The question here is at which biaxial strain in the (001) plane the density of VPO4 (Cmcm) reaches 3.768 g/cm³, to within 0.006 g/cm³. We answer it with r2SCAN calculations in VASP 6.6.1. The available settings are -2.25, -1.5, -0.75 and 0 %. Any answer therefore has to be one of these values.

We begin at 0 % and obtain 3.755 g/cm³. The result so far is too low. Since stretching a crystal usually lowers its density, the next setting should lie on the side that corrects this, so we ran -1.5 %, which gave 3.819 g/cm³. With the target between the values found at -1.5 % and 0 %, -0.75 % is a sensible next choice, as it lies between them. It yields 3.787 g/cm³. Here the search stops without success. Settings -0.75 % and 0 % sit next to each other, and their results fall on either side of 3.768 g/cm³, but neither is close enough. The nearer one is 0 %, which gave 3.755 g/cm³. Drawing a straight line between the two results puts the target at roughly -0.30 %.